To find which of 8 crystals that contain nickel reaches a shear modulus of 31.2 GPa within 1.0 GPa, the shear modulus is calculated for one candidate after another with SevenNet-0 in SevenNet 0.13.0.

Candidates and their volume per atom, from prior calculations:

| candidate | volume per atom (Å³) |
|---|---|
| NiAgF4 (Cmmm) | 13.6 |
| In5Ni4Cu (P4/m) | 15.8 |
| Ni2Pd2SiGe3 (Pm) | 14.7 |
| Ni2SiGe (Pmn2_1) | 12.9 |
| Ni3Cu (Cu3Au type) | 11.0 |
| Fe2Co3Ni3 (P-4m2) | 11.1 |
| AlCoNi (half-Heusler) | 13.7 |
| CaNi4Si2Pb (P-6m2) | 16.4 |

The choice follows a trend seen in earlier results for crystals that contain nickel: where the volume per atom is larger, the shear modulus is mostly lower. Starting with NiAgF4 gives a shear modulus of 11.8 GPa. This is too low, so the next candidate has a smaller volume per atom: Fe2Co3Ni3, with 11.1 Å³. It gives 48.5 GPa. A linear estimate from the last two results gives a volume per atom of about 12.3 Å³. The closest remaining candidate is Ni2SiGe (12.9 Å³), which yields 31.2 GPa. It matches the target of 31.2 GPa. Search complete after three runs.